At what biaxial strain in the (001) plane does the density of ZrNbN2 (I4_1/amd) reach 7.68 g/cm³, within 0.02 g/cm³? Calculations with PET-OMAD-S in UPET 0.3.1 were used to find out. Calculations are available only at the following settings: 0, +1, +2 and +3 %.

The first run, at 0 %, gives 7.92 g/cm³.

The value so far is too high. Since stretching a crystal usually lowers its density, the next setting to try is +2 %, which gives 7.67 g/cm³. That meets the target within the tolerance, which ends the search after two runs.